Goal: find the share of Mo replaced by Ta at which Mo (bcc) has a Debye temperature of 254.15 K within 10.00 K, using PET-OMAD-S calculations in UPET. Runs are possible only at 0, 25, 50, 75 and 100 %.

Starting at 0 % yields 401.09 K.

With the first run at a limit of the range and its value too high, the remaining choices all lie on one side. The run at 50 % yields 257.70 K. This falls within the tolerance, so the search for 254.15 K ends with two runs.